## Following the volume per atom of Sn3Te2Se (P-3m1) as the strain along [0001] under uniaxial stress changes, up to the target value

Using AM05 in SIESTA 5.4.2, we look for the strain along [0001] under uniaxial stress that brings the volume per atom of Sn3Te2Se (P-3m1) to 30.174 Å³, within 0.010 Å³. We're limited here, because the only settings available for a run are -1, -0.5, 0, +0.5 and +1 %.

Beginning at 0 %, the result is 30.126 Å³. What we have so far is too low. Physics helps here: stretching a crystal usually gives it more volume. Following that, the next setting is +1 %, and it gives 30.228 Å³. The linear estimate from the last two runs is about +0.47 %. We take +0.5 %, as close as we can get, which gives 30.176 Å³. That is close enough, and with three runs made the search is finished.